Calculations with PBEsol in the unnamed code were run for LuAuGe (P6_3mc) to find the pressure giving a basal-plane Drude plasma energy of 2.151 eV, within 0.020 eV. Calculations were possible only at 0, 4, 8 and 12 GPa, so the search was restricted to these settings.

At 0 GPa, the first calculation gave 1.884 eV. The opening run sat at one end of the range of settings, and its result was too low. That left settings on one side only, and the run at 4 GPa that followed gave 2.030 eV. Drawing a straight line through the last two results gave about 7.3 GPa for the target. The run at 8 GPa, the nearest possible setting, gave 2.139 eV. That result was close enough to 2.151 eV, so the search stopped after three runs.

Each run described above appears in the table that follows, in the order in which it was carried out.

| pressure (GPa) | basal-plane Drude plasma energy (eV) |
|---|---|
| 0 | 1.884 |
| 4 | 2.030 |
| 8 | 2.139 |